### Worked example: searching crystals of the CsCl type for a target density

We are looking for a density of 10.54 g/cm³, within 0.30 g/cm³, among 11 crystals of the CsCl type. The density is calculated for one crystal at a time, with PBEsol in ABINIT.

The candidates and their known mean atomic mass are as follows.

```
candidate  mean atomic mass (u)
AlFe                         41
TiPd                         77
ScCu                         54
TiOs                        119
MnAu                        126
KCl                          37
PdGe                         90
CrN                          33
ZnAg                         87
AlAu                        112
InPd                        111
```

Among crystals of the CsCl type, a higher mean atomic mass has mostly gone with a higher density in earlier results, which tells us where to look. The first candidate is MnAu. Its density comes out as 13.38 g/cm³. That's above the target. Next is PdGe, whose mean atomic mass is lower at 90 u, and it gives 9.85 g/cm³. Being below the target, the result points to a higher mean atomic mass. For InPd (mean atomic mass 111 u), the calculation gave 10.71 g/cm³. This crystal fits the target, and the search is done.